We want the volume per atom of Ti2N (rutile) to come to 11.956 Å³, give or take 0.030 Å³, by changing the biaxial strain in the (110) plane. Each run is a calculation with r2SCAN-L in VASP 6.6.1. Only the following settings are available for runs: -3, -2, -1 and 0 %.

The run at -3 % comes first and gives 11.793 Å³.

Because stretching a crystal usually gives it more volume, a result that is too low points toward -2 %. Running at -2 %, we obtain 11.969 Å³.

We have reached the target of 11.956 Å³ within the tolerance, which ends the search.